For Al2Ga2InN5 (R3m), we searched for the biaxial strain in the (0001) plane at which the mean nearest-neighbour distance equals 2.0891 Å to within 0.0020 Å, using SevenNet-l3i5 as implemented in SevenNet 0.13.0. The setting can take only the values -2, -1, 0, +1 and +2 %, and no other values were available for the calculations.

Starting at 0 %, we obtain 2.1109 Å. At this point the value is too high. It is known that stretching a crystal usually moves its atoms apart. Following this, we chose -1 %, which gives 2.0998 Å. A straight line through the last two runs reaches the target at about -2.0 %. The nearest available setting is -2 %, which gives 2.0889 Å. This value is close enough to the target of 2.0891 Å, and no further runs are needed.